The aim is to find the share of N replaced by As that brings the volume per atom of BN (zinc blende) to 11.49 Å³, within 0.40 Å³. This is done by a sequence of calculations with r2SCAN+rVV10 in the unnamed plane-wave code. The settings open to calculation are restricted to 0, 25, 50, 75 and 100 %.

A first calculation is made at 100 %, giving 13.61 Å³. A value that is too high was obtained in the first run, which used the end point of the range of settings. The remaining settings all lie on one side of it, and 75 % is taken next. It gives 11.45 Å³.

The tolerance is thereby met, and no further runs are needed. If the runs are interpolated, exactly 11.49 Å³ corresponds to about 75.5 %.